**MgSiN2 (I-42d): matching a target density through the pressure**

In this example we wanted to know at which pressure the density of MgSiN2 (I-42d) reached 3.158 g/cm³, within 0.008 g/cm³. We answered this with SevenNet-l3i5 calculations in SevenNet 0.13.0. We could only run calculations at 0, 2.5, 5 and 7.5 GPa, so we limited the search to these settings.

As a starting point we chose 0 GPa. The result was 3.089 g/cm³. We were too low at this stage. Since pressure raises the density, we moved to 5 GPa, on the side that should correct this. That run gave 3.174 g/cm³. Between 0 GPa and 5 GPa the value had crossed the target. A run at 2.5 GPa, between the two, gave 3.132 g/cm³. Neither 2.5 GPa nor 5 GPa gave a result within the tolerance, although the target of 3.158 g/cm³ fell between them, and no setting lay between these two. The best we could do was 5 GPa, at 3.174 g/cm³. Drawing a straight line between the two results, we estimated that the target would be reached at about 4.0 GPa.

The runs described so far are gathered in the following table, in the order in which they were done.

| pressure (GPa) | density (g/cm³) |
|---|---|
| 0 | 3.089 |
| 5 | 3.174 |
| 2.5 | 3.132 |